**Choosing the strain along [100] under uniaxial stress that gives ZrTiSi4 (F222) its target uniaxial stress**

Find the strain along [100] under uniaxial stress that brings the uniaxial stress of ZrTiSi4 (F222) to 5.8 GPa within 0.7 GPa. Calculations use PBE in CP2K. Restrict the search to -2.4, -1.2, +1.2 and +2.4 %, since these are the only settings at which runs can be carried out.

Run 1 at -2.4 %: -6.9 GPa. The value so far is too low. Since more stretching needs more tensile stress, the next setting to try is -1.2 %, which gives -3.4 GPa. Linearly, the target would lie at about +2.0 %. The closest setting available is +2.4 %. It gives 6.1 GPa. The result agrees with the target of 5.8 GPa within the tolerance, so no further runs are needed.

The following table sets out each run in turn, in the order in which the calculations were made.

```
strain (%)  uniaxial stress (GPa)
-2.4                         -6.9
-1.2                         -3.4
2.4                           6.1
```